The search covers 9 crystals of space group F-43m that contain ruthenium for a Fermi velocity of 1.81 ×10⁵ m/s, within 0.09 ×10⁵ m/s. Each candidate is run separately with PBEsol in VASP.

The table lists the volume per atom of each candidate, as known from earlier calculations.

```
candidate  volume per atom (Å³)
MnCoRuSi                  11.72
AlNiRu2                   12.83
TiCoNiRu                  12.45
AlAgPtRu                  14.58
HfCoNiRu                  13.65
TaCoNiRu                  13.14
MgZrGaRu                  16.60
MgZrAlRu                  16.79
MgZrInRu                  18.14
```

Earlier results for crystals of space group F-43m that contain ruthenium show that a larger volume per atom mostly goes with a higher Fermi velocity, which guides the choice.

1. The first candidate, MgZrInRu, gives 3.83 ×10⁵ m/s.
2. The result is too high. Next comes AlAgPtRu, whose volume per atom is smaller (14.58 Å³). It gives 3.35 ×10⁵ m/s.
3. This is too high. The next candidate should have a smaller volume per atom. MnCoRuSi, at 11.72 Å³, gives 1.76 ×10⁵ m/s.

With this result the search has found its crystal, after three runs.